**Locating a prescribed band gap within a set of crystals of space group I-42m**

The question is which of 13 crystals of space group I-42m has a band gap of 2.5 eV, to within 0.1 eV. Candidates are calculated one after the other with PBE in FLEUR. The atomic positions and cell shapes had been optimised with PBEsol in advance. For each candidate the mean atomic mass is known in advance, as listed below.

| candidate | mean atomic mass (u) |
|---|---|
| Zr2HfTiO8 | 45 |
| SrLi2SnS4 | 44 |
| Ga4Bi2SbP | 106 |
| LaScAl2O6 | 33 |
| ZnTl2GeSe4 | 108 |
| GaIn3Te4 | 116 |
| SrTi2PbO6 | 49 |
| KScTi2O6 | 28 |
| MgZn2CdO4 | 41 |
| LuYAl2O6 | 41 |
| La4Mn3FeSi4 | 74 |
| In4SbAs3 | 101 |
| Al3GaTe4 | 83 |

Earlier results for crystals of space group I-42m show that the mean atomic mass and the band gap mostly move in opposite directions. This trend guides the choice of candidates.

The calculation begins with LuYAl2O6 and yields 3.8 eV. The result is above the target. Moving to a higher mean atomic mass leads to La4Mn3FeSi4, whose mean atomic mass is 74 u. The calculation gives 0.0 eV. A linear estimate from the last two results places the target near a mean atomic mass of 52 u. The closest remaining candidate is SrTi2PbO6, at 49 u. Its result is 1.9 eV. The value falls short of the target, so the search moves to a lower mean atomic mass. The next candidate, SrLi2SnS4, has 44 u. It yields 2.5 eV. With this result the sought crystal is found. The search is complete.